This search uses LDA in GPAW 26.7.0 to find the biaxial strain in the (0001) plane at which W4Te5Se3 (P3m1) reaches a minimum direct gap of 0.887 eV within 0.010 eV. Keep in mind that a different method, rev-vdW-DF2, was used to relax the crystal structures before these calculations were done. Only a fixed set of settings is available for the runs, namely -0.8, 0, +0.8 and +1.6 %.

Our first calculation is at -0.8 %. The result is 0.982 eV. With the starting setting at one extreme and its result too high, the remaining options all lay in one direction. Following that direction, +0.8 % was run next and gave 0.793 eV.

From a linear estimate based on the last two runs, about 0.00 % should reach the target. The closest setting available is 0 %, giving 0.884 eV. This meets the target within the tolerance, and the search stops here. All together, three runs were made.

Here are the same runs again as a table, in the order in which they were made.

| strain (%) | minimum direct gap (eV) |
|---|---|
| -0.8 | 0.982 |
| 0.8 | 0.793 |
| 0 | 0.884 |